Finding a suitable effective electron mass among crystals that contain phosphorus

One by one, 13 crystals that contain phosphorus are calculated with r2SCAN in the unnamed plane-wave code, with the goal of finding an effective electron mass of 0.21 mₑ within 0.04 mₑ. As a starting point, the following table gives the minimum direct gap of each candidate, taken from earlier calculations.

| candidate | structure | minimum direct gap (eV) |
|---|---|---|
| ScPSe2S2 | C2 | 1.27 |
| GaIn6P7 | R3m | 0.85 |
| Li2TaPO6 | R-3 | 4.51 |
| Al2Ga4AsP5 | Pmm2 | 1.88 |
| Mg3P2 | P-3m1 | 2.54 |
| In5BP6 | Cm | 0.91 |
| SrZn2AsP | P4mm | 0.64 |
| B2PN | P-4m2 | 0.68 |
| Ga7As5P2 | R3m | 1.24 |
| Ga5As4P | Cm | 1.21 |
| BP | zinc blende | 3.60 |
| ZnSnP2 | I-42d | 1.25 |
| Al3GaInP5 | R3m | 1.75 |

The choice of candidates is guided by earlier results for crystals that contain phosphorus, in which a larger minimum direct gap usually came with a larger effective electron mass.

The search starts with Mg3P2, whose effective electron mass is found to be 0.34 mₑ.

This is too high, so a crystal with a smaller minimum direct gap is chosen next: Al2Ga4AsP5, with a minimum direct gap of 1.88 eV. It gives 0.38 mₑ.

Contrary to the expected tendency, Al2Ga4AsP5 lies further from the target. The minimum direct gap alone does not decide the outcome, and we continue. As the value is too high, the next candidate should have a smaller minimum direct gap. For ScPSe2S2, with 1.27 eV, the calculation gives 1.02 mₑ.

The result for ScPSe2S2 moved away from the target, against the rule of thumb, so the minimum direct gap is evidently not all that matters. The search continues. Since the value is too high, we move to a crystal with a smaller minimum direct gap, namely B2PN at 0.68 eV. Its result is 0.30 mₑ.

Being above the target, this result leads us to SrZn2AsP, which has a smaller minimum direct gap of 0.64 eV. The calculation returns 0.21 mₑ.

This crystal is therefore the one being looked for, and the search stops.